This search looked for the share of Ti replaced by Sn that brought the volume per atom of TiO2 (rutile) to 10.38 Å³, within 0.09 Å³, using HSE06 calculations in VASP. Only 0, 25, 50, 75 and 100 % were available as settings for the runs.

The first run, at 25 %, gave 10.76 Å³. The value exceeded the target, and one run alone gave no direction. A run at 75 % followed and gave 11.62 Å³. The straight line through the two latest points met the target at about 3 %. At 0 %, the nearest available setting, the result was 10.32 Å³. Since this lay within the tolerance, the search was complete.